Calculations with PBEsol, performed in VASP 6.6.1, were used to establish at which share of C replaced by Ge the lattice parameter b of Si2C (Pm) came to 3.435 Å within a tolerance of 0.030 Å. Only the settings 0, 25, 50 and 75 % were accessible to the calculations.

Starting at 25 %, the calculation gave a value of 3.133 Å. The result fell short of the target. With only one run, the direction of change was not yet known, so a further run was made at 0 %, which gave 2.832 Å. A linear estimate from the last two runs placed the target near 50 %. The run was made at the closest available setting, 50 %, and gave 3.267 Å. The last two results, joined by a straight line, pointed to roughly 69 %. Since 75 % was the nearest available setting, the run was made there, giving 3.420 Å. As this was within the tolerance, the search stopped at that point.